The question is at which biaxial strain in the (001) plane the density of BaSrZr2O6 (P4/mmm) comes to 5.70 g/cm³, within 0.02 g/cm³. The runs use PBEsol in VASP. Only the settings 0, +1.2, +2.4 and +3.6 % can be computed.

At +2.4 %, the first run gives 5.60 g/cm³. Result so far: too low. From physics, stretching a crystal usually lowers its density. The search therefore continues with +1.2 %, which gives 5.71 g/cm³. The target 5.70 g/cm³ is met within the tolerance. The search ends here.